Screening crystals that contain antimony for a target volume per atom

We ask which of 16 crystals that contain antimony has a volume per atom of 31.186 Å³, within 0.500 Å³, and calculate the volume per atom one candidate at a time with PET-MAD-S 1.6 in UPET. The following table lists the mean atomic mass, known beforehand for every candidate.

```
candidate     structure  mean atomic mass (u)
AlGa2In2Sb5         R3m                 100.5
ZnSiSbAs            R3m                  72.5
AlGaIn2Sb4          R3m                 101.7
BaZnGeSb2         P-6m2                 103.8
Al10Sb5As4P          P1                  60.5
SnSb2P2I2           R3m                  96.9
Al4In2Sb4AsP         Cm                  77.5
Sb4Te4SeS            Pm                 110.8
Sb2As2Te5Se          Pm                 111.0
Li6BiSb           P-6m2                  46.5
In3Sb2As          I-4m2                 110.5
Ga2SbAs           F-43m                  84.0
Al3InSb2AsP        Pmm2                  68.1
Al4GaSb3P2          R3m                  60.5
InSb2P3           P-6m2                  75.2
Cu3SbS4            Pmm2                  55.1
```

Among crystals that contain antimony, a higher mean atomic mass mostly goes with a larger volume per atom, according to earlier results. The search uses this to pick the next candidate. For InSb2P3, the first candidate, we obtain a volume per atom of 26.142 Å³. The value falls short, so we move to AlGaIn2Sb4, with a higher mean atomic mass of 101.7 u. It returns 32.071 Å³. A linear estimate from the last two results suggests a mean atomic mass of about 97.7 u. Among those left, SnSb2P2I2 is closest with 96.9 u. Its result is 29.043 Å³. From a linear estimate, the target lies at a mean atomic mass of about 100.3 u. Among the candidates left, AlGa2In2Sb5 is closest with 100.5 u, giving 31.465 Å³. It is the crystal the search is after, so no further candidate is checked.